In this example we search among 9 crystals that contain indium. The goal is a density of 4.8 g/cm³, within 0.2 g/cm³. We run r2SCAN calculations in the unnamed plane-wave code, one candidate after another. The table below lists the mean atomic mass of every candidate. These values are already known.

| candidate | structure | mean atomic mass (u) |
|---|---|---|
| GaIn2As2N | I-4m2 | 77 |
| InAu5 | R32 | 183 |
| AlGaInAs3 | Imm2 | 73 |
| In5As2PN2 | R3m | 78 |
| Li3InCo2O6 | C2/m | 29 |
| In2WO6 | P4_2/mnm | 57 |
| GaIn5SbAs5 | P3m1 | 95 |
| Al2InAs3 | Imm2 | 66 |
| In4Cu7Au | P2/m | 92 |

For crystals that contain indium, a higher mean atomic mass mostly goes with a higher density. Earlier results show this. It helps us pick the next candidate. First we calculate GaIn5SbAs5. The result is 5.5 g/cm³. This result is too high. So we pick a crystal with a lower mean atomic mass. We choose In5As2PN2, whose mean atomic mass is 78 u. It gives 5.8 g/cm³. This step did not help. The result for In5As2PN2 went the wrong way. The mean atomic mass is only a rough guide. So we keep searching. To bring the value down, I go to a crystal with a lower mean atomic mass: Al2InAs3 (66 u). It gives 4.4 g/cm³. A linear estimate from the last two results places the target near a mean atomic mass of 69 u. The closest remaining candidate is AlGaInAs3, at 73 u, giving 4.9 g/cm³. This crystal fits. The search is over.